Among 11 crystals that contain rhodium, one is sought whose Debye temperature is 233.96 K, within 10.00 K. Each candidate is calculated in turn, using r2SCAN in VASP. The mean atomic mass is already known for all candidates. It is given in the table below.

| candidate | mean atomic mass (u) |
|---|---|
| FeRh (CsCl type) | 79.4 |
| RhSi (P2_13) | 65.5 |
| Rh2As (antifluorite) | 93.6 |
| Rh3Si2Se2 (R-3m) | 74.7 |
| Rh3Pb2Te2 (R-3m) | 139.8 |
| MnCoRhGe (F-43m) | 72.4 |
| AuRh3 (Cu3Au type) | 126.4 |
| Al4Rh3Ru (Im-3m) | 64.7 |
| Rh2Bi (antifluorite) | 138.3 |
| Rh2Sb (antifluorite) | 109.2 |
| Al2RhRu (P4/mmm) | 64.5 |

Earlier results for crystals that contain rhodium show that those with a higher mean atomic mass mostly have a lower Debye temperature. This guides the choice.

The search starts with Al4Rh3Ru. It gives 555.28 K. Since this is too high, Rh3Pb2Te2 is chosen next. Its mean atomic mass, 139.8 u, is higher. It gives 230.80 K. This crystal is the one sought. The search took two runs.